# Solution sheet: share of Nb replaced by W and the lattice parameter c of TaNbC2 (P-6m2)

Task: find the share of Nb replaced by W at which TaNbC2 (P-6m2) has a lattice parameter c of 5.730 Å, within 0.001 Å. The runs use r2SCAN in VASP. The choice of setting is limited to 0, 33.3, 66.7 and 100 %.

At 0 %, the first run gives 5.733 Å.

Run one used an end setting and came out too high. That leaves settings on one side only. Next is 33.3 %, which gives 5.730 Å.

That is close enough. The search took two runs.